Problem: at which strain along [1-100] under uniaxial stress does the density of HfSiC2 (P3m1) reach 7.192 g/cm³, to within 0.004 g/cm³? This is answered by calculations with PBE in CP2K. Restrict the search to 0, +1, +2 and +3 %, since these are the only settings at which runs can be carried out.

The first run, at +3 %, gives 7.167 g/cm³. The current result is too low. Given that stretching a crystal usually lowers its density, +1 % is the sensible next choice, and it yields 7.222 g/cm³. A straight line through the last two runs reaches the target at about +2.1 %. The nearest available setting is +2 %, which gives 7.194 g/cm³. That is close enough to the target, so we stop here.